**Finding the biaxial strain in the (001) plane that gives GeSnO4 (P2_1/c) a chosen density**

At what biaxial strain in the (001) plane does the density of GeSnO4 (P2_1/c) come to 7.364 g/cm³, within 0.010 g/cm³? Calculations with PET-MAD-S 1.6 in UPET 0.3.1 answer this. The available settings are limited to -1.6, -0.8, 0, +0.8 and +1.6 %.

The first run, at 0 %, gives 7.220 g/cm³. Our current value is too low, and stretching a crystal usually lowers its density. The search therefore moves to -1.6 %, which gives 7.368 g/cm³. The result falls within the tolerance, so the search is finished after two runs. To hit 7.364 g/cm³ exactly, interpolation between the runs suggests a setting of about -1.557 %.